### Crystals of 5 elements: a search by effective electron mass

I look among 10 crystals of 5 elements for one with an effective electron mass of 0.157 mₑ, within 0.010 mₑ. Each candidate is calculated separately with PBEsol in the unnamed plane-wave code. The table below lists the band gap of each candidate, taken from earlier calculations.

```
candidate      structure  band gap (eV)
YScGaInN4           R-3m          0.722
LaYSiGeO7             P1          4.330
RbKAlAgF6          F-43m          3.010
Sc3Al3In5BN12       P31m          0.997
AlGaCu2SeS3           P1          1.032
CaMgAlAgS4           I-4          2.147
ScAlGaInO6            R3          3.091
ScZn2Al2InO8        C2/m          2.718
BaSrZrTiO6        P4/nmm          2.412
Zn2AlAgS3O            Cm          1.024
```

I choose the candidates using a trend from earlier results: among crystals of 5 elements, the effective electron mass is mostly larger where the band gap is larger.

The first candidate is LaYSiGeO7, and its effective electron mass comes out as 0.499 mₑ. Too high. The next candidate should have a smaller band gap, so I pick CaMgAlAgS4 (2.147 eV), which gives 0.253 mₑ. The last two results, joined by a straight line, point to a band gap of about 1.295 eV. I pick AlGaCu2SeS3, the nearest remaining candidate with 1.032 eV, which gives 0.153 mₑ. That fits 0.157 mₑ within the tolerance, and the search ends after three runs.